At which biaxial strain in the (100) plane does the band gap of Ga6SeS5 (Cm) reach 1.14 eV, within 0.01 eV? This was determined by PBE+D3(BJ) calculations in GPAW. The available settings are limited to 0, +1, +2 and +3 %.

Starting at 0 %, the calculation returns 1.30 eV. With the first run at the outermost setting and its value too high, only settings on the opposite side are left to consider. The next run, at +2 %, gives 1.14 eV. This value meets the target within the tolerance, and the search is therefore complete.